The aim here is to find the thickness of a hydrogen-capped film with (110) faces at which SiC (zinc blende) has an electron affinity of 3.007 eV to within 0.040 eV. We address this with HSE06+D3(BJ) in VASP 6.6.1. The crystal structures had been relaxed with PBEsol before these calculations. Runs are available at 6.2, 9.2, 12.3 and 15.4 Å and at no other settings.

A first run at 15.4 Å returns 3.111 eV. Because the first run was already at a limit of the range and came out too high, the remaining choices all fall on one side. 12.3 Å was next in line and produced 2.980 eV. This meets the target of 3.007 eV within the tolerance, which concludes the search.